To find a crystal among 12 crystals that contain gallium whose formation energy equals -0.440 eV/atom within 0.050 eV/atom, we calculated the formation energy candidate by candidate using PET-OMAD-S in UPET. The following table gives, for each candidate, the volume per atom known from earlier calculations.

| candidate | volume per atom (Å³) |
|---|---|
| Ga3SbAs2 (P3m1) | 24.6 |
| Sc6GaInN8 (C2) | 11.1 |
| Ga4SbAs2P3 (Cm) | 22.7 |
| Al3Ga2BN6 (P3m1) | 10.1 |
| GaInTe2 (P4/mmm) | 26.9 |
| Y2ScGaN4 (R-3m) | 12.2 |
| AlGa2In3N6 (P3m1) | 13.3 |
| GaAgTe2 (F-43m) | 30.6 |
| AlGa2In2Sb5 (C222_1) | 31.0 |
| Al3Ga3InSb7 (Cm) | 29.6 |
| Ga3SbAs2 (Cm) | 24.6 |
| AlGa7P8 (P3m1) | 20.2 |

Earlier results for crystals that contain gallium link a larger volume per atom to a higher formation energy in most cases, and this tendency served as a guide in choosing among them.

We began with Sc6GaInN8, for which the calculation yields -1.538 eV/atom. The value falls short of the target, and we therefore selected GaInTe2, whose volume per atom of 26.9 Å³ is larger. Its calculation gives -0.245 eV/atom. The value exceeds the target, and we therefore selected Ga3SbAs2 (P3m1), whose volume per atom of 24.6 Å³ is smaller. Its calculation gives -0.223 eV/atom. Against the rule of thumb, Ga3SbAs2 (P3m1) yields a value further from the target, so the volume per atom alone cannot account for the trend. We continued with the candidates still left. As the value lies above the target, the search continued with AlGa7P8, which has a smaller volume per atom of 20.2 Å³ and gives -0.417 eV/atom. This candidate is accordingly the crystal in question, which brought the search to an end.